The strain along [001] under uniaxial stress at which C (diamond) has a mean nearest-neighbour distance of 1.540 Å (tolerance 0.001 Å) is determined from a series of PBE+D2 calculations with Quantum ESPRESSO. Calculations are available only at -0.8, 0, +0.8 and +1.6 %.

Starting at 0 %, the value obtained is 1.543 Å. It is known that stretching a crystal usually moves its atoms apart. As the value so far is too high, the search continued with -0.8 %. The result was 1.540 Å. The deviation from the target 1.540 Å is within the tolerance, so the search stops here.